# Finding the pressure that gives CdCu2SiSe2S2 (Fmm2) a target maximum zone-centre phonon frequency without LO shift

To find the pressure that brings the maximum zone-centre phonon frequency without LO shift of CdCu2SiSe2S2 (Fmm2) to 442.47 cm⁻¹ (within 0.70 cm⁻¹), I ran a series of SevenNet-l3i5 calculations in SevenNet 0.13.0. Runs are only possible at 0, 0.5, 1 and 2 GPa, so I'll stick to those.

First I tried 0.5 GPa. That gives 446.03 cm⁻¹. This is above the target, but one run isn't enough to know where to go, so the second run was at 1 GPa, giving 449.80 cm⁻¹. Linearly, the last two runs point to about 0.03 GPa. I used 0 GPa, the nearest available setting, which comes out at 442.20 cm⁻¹. That is within the tolerance, so I stopped there.